### Looking among crystals that contain indium for a given effective electron mass

We want to find, among 12 crystals that contain indium, a crystal whose effective electron mass is 0.06 mₑ, allowing 0.01 mₑ. The effective electron mass is calculated for one candidate after another with PBE in GPAW. For the structures themselves we relied on a previous relaxation with PBEsol. The following table lists the minimum direct gap for each candidate, taken from earlier calculations.

```
candidate    structure  minimum direct gap (eV)
Al3InCd2Se8         C2                     1.75
GaInN2           P-4m2                     0.42
ScInO3             R3c                     2.88
Ga2InAs2P         Imm2                     0.39
Al2In3SbAs4         Cm                     0.34
ScInO3              R3                     3.23
In2O3             Ia-3                     1.14
AlIn2AsP2         Imm2                     1.07
ScIn3O6             R3                     2.34
InSnBr3           Pnma                     2.00
GaInBi2O6        P-6m2                     1.97
Al3InSb2As2       Pmm2                     0.45
```

Earlier results for crystals that contain indium show that those with a larger minimum direct gap mostly have a larger effective electron mass, and this guides the choice.

1. Our first choice is ScInO3 (R3c). The result is 0.40 mₑ.
2. We are above the target, so we move to a smaller minimum direct gap and take Al3InSb2As2 (0.45 eV). The result is 0.08 mₑ.
3. That is too high, so we turn to a crystal with a smaller minimum direct gap: Al2In3SbAs4, whose minimum direct gap is 0.34 eV. It gives 0.03 mₑ.
4. The value falls short, so we go to GaInN2, whose minimum direct gap of 0.42 eV is larger. We obtain 0.06 mₑ.

So this is the crystal in question, and no further candidates need to be checked.